## Search among crystals that contain iron for a set density

We search 15 crystals that contain iron for a density of 8.5 g/cm³, allowing 0.3 g/cm³. The density of each candidate is computed separately with PBEsol in GPAW 26.7.0.

The following table gives the known mean atomic mass for all candidates.

```
candidate    structure  mean atomic mass (u)
LiZnFe2As2        Pmma                    56
MnFe2Co5Pt2       P4mm                    85
ZrFe6SiGe5       P-6m2                    63
Zn2CrFe         P4/mmm                    60
FeNi          I4_1/amd                    57
MnFePdPt          Pmm2                   103
FeSiGe            Fmmm                    52
Ba3Fe2SO5       P4/mmm                    58
FeIr2MoB2       Pmn2_1                    93
Ca2TaFeO6       P4/mmm                    41
Fe6PtGe         P4/mmm                    75
AlFe3Si          Pm-3m                    45
Fe3NiAs4            Pm                    66
CrFe3            P-6m2                    55
Ti2FeSe2S2        C2/m                    53
```

Earlier results for crystals that contain iron show that those with a higher mean atomic mass mostly have a higher density. This guides the choice of candidates. First, AlFe3Si: the result is 5.2 g/cm³. The value is short of the target, so we pick ZrFe6SiGe5, whose mean atomic mass is higher at 63 u. The calculation gives 8.1 g/cm³. The straight line through the last two results reaches the target at a mean atomic mass of about 65 u. Next is Fe3NiAs4, whose mean atomic mass of 66 u is nearest, and the result is 8.3 g/cm³. The result is close enough to 8.5 g/cm³, and this crystal completes the search.